Which of 12 crystals that contain zinc had a minimum direct gap of 2.9 eV, to within 0.1 eV, was determined by calculating one candidate at a time with r2SCAN+rVV10 in VASP. Structural relaxation had been carried out earlier with a different method, PBE. Each candidate was listed with its mean atomic mass, which was known beforehand.

```
candidate       structure  mean atomic mass (u)
MgZn3O4             Pm-3m                  35.6
Mg2Zn2CdO5            R3m                  37.2
Ba3Mg2ZnB3O9F3         R3                  36.2
MgZn2CdO4            P3m1                  41.4
ZnPbS2               R-3m                  84.2
ZnCdSn2O6              R3                  51.1
ZnS                P6_3mc                  48.7
ZnCdSnO4           Pmc2_1                  51.5
ZnCdSnO4             Pmma                  51.5
Zn4CdSe5            I-4m2                  76.9
ZnSnO3                R3c                  46.4
Mg3ZnO4              Cmmm                  25.3
```

For crystals that contain zinc, earlier results showed that the minimum direct gap was mostly smaller where the mean atomic mass was higher. The search made use of this. The first candidate, ZnS, gave a minimum direct gap of 2.5 eV. This was too low, so a crystal with a lower mean atomic mass came next: MgZn2CdO4, with 41.4 u. It gave 0.9 eV. With MgZn2CdO4, the result went the wrong way despite the rule of thumb, which showed that the mean atomic mass alone did not settle the matter. The search was continued. A result that low called for a lower mean atomic mass. The next candidate, Mg3ZnO4, with a mean atomic mass of 25.3 u, gave 3.9 eV. From the last two results, a straight line gave a mean atomic mass of roughly 30.7 u for the target. MgZn3O4, with 35.6 u, was nearest among those left and gave 2.9 eV. The result matched the target of 2.9 eV within the tolerance, so this crystal was the one sought.